For BiVO4 (I4_1/amd), we look for the biaxial strain in the (001) plane that brings the minimum direct gap to 4.69 eV, allowing a tolerance of 0.03 eV. Each run is a PBE0 calculation in VASP. The crystal structures were not relaxed with the same method. That step had already been done with r2SCAN. For this question, results are available only for -2.4, -1.2, 0, +1.2 and +2.4 %.

Our starting point is -1.2 %. There the result is 4.32 eV. We are too low so far, but one point alone does not show the direction. A run at +1.2 % gives 4.59 eV.

Fitting a straight line to the last two points, we expect the target at roughly +2.1 %. The closest available choice, +2.4 %, yields 4.71 eV. That lies close enough to the target of 4.69 eV, and the search is complete after three runs.